Our task is to find the biaxial strain in the (0001) plane at which Ti5Si3C (P6_3/mcm) has a mean nearest-neighbour distance of 2.4226 Å, within 0.0006 Å. Calculations with CHGNet 0.3.0, run in the chgnet package, will answer it. Only the settings 0, +0.5, +1 and +1.5 % are open to calculation, and no values in between can be tried.

Our first calculation is made at 0 %. It gives 2.4112 Å. So far the value is too low. Physics gives a clear hint here: stretching a crystal usually moves its atoms apart. Following that hint, we move to +0.5 % and obtain 2.4159 Å. By a straight-line estimate from the two latest runs, we need about +1.21 %. The closest setting is +1 %, which gives 2.4206 Å. Right direction, not far enough. At +1.5 %, one step further, the result is 2.4224 Å. This result lies within the tolerance, which completes the search.